We look for a crystal with a formation energy of -0.51 eV/atom within 0.06 eV/atom among 14 crystals that contain nitrogen. Each candidate gets its own LDA calculation in CP2K.

We start from the volume per atom of the candidates, which earlier calculations provide and the following table shows.

| candidate | volume per atom (Å³) |
|---|---|
| ZnS3N (C2/m) | 16.1 |
| Al2PN (P-4m2) | 14.3 |
| SnN3 (R-3m) | 10.6 |
| Sc6GaInN8 (C2/m) | 10.9 |
| In4Sb3N (P-4m2) | 28.0 |
| In3P2N (I-4m2) | 21.3 |
| Cr3InN (Pm-3m) | 11.3 |
| MgGeN2 (Pna2_1) | 11.5 |
| Cr3GaN (Pm-3m) | 10.5 |
| In2PN (R3m) | 19.8 |
| Si3Ge3N8 (R-3m) | 8.9 |
| Cr3AlN (Pm-3m) | 10.5 |
| Ga3BP3N (Cm) | 15.4 |
| GaSb3N4 (P-43m) | 16.5 |

Earlier results on crystals that contain nitrogen guide the search. In that group, crystals whose volume per atom is larger mostly have a higher formation energy. SnN3 comes first. Its formation energy is 0.44 eV/atom. That is too high, so we take a crystal with a smaller volume per atom: Si3Ge3N8, with 8.9 Å³. It gives -0.84 eV/atom. The value lies below the target, so the next candidate has a larger volume per atom: Cr3GaN at 10.5 Å³, giving -0.48 eV/atom. The result satisfies the target -0.51 eV/atom, so the search ends here. It takes three runs.